# Search over thickness of a film with (100) faces for a target mean nearest-neighbour distance of Mg3Zn2O5 (C2/m)

Runs with PBEsol in Quantum ESPRESSO 7.5 were carried out on Mg3Zn2O5 (C2/m) to find the thickness of a film with (100) faces that gives a mean nearest-neighbour distance of 1.98 Å, within 0.01 Å. Calculations can be carried out only at the following settings: 4.3, 8.6, 12.9 and 17.3 Å.

A first run was made at 17.3 Å, giving 2.04 Å. As the value from the first run, made at the edge of the available settings, was too high, only settings on one side are left to be considered. The run with 8.6 Å gives 1.98 Å. As the target is reached within the tolerance, the search is stopped. Two runs were made in all.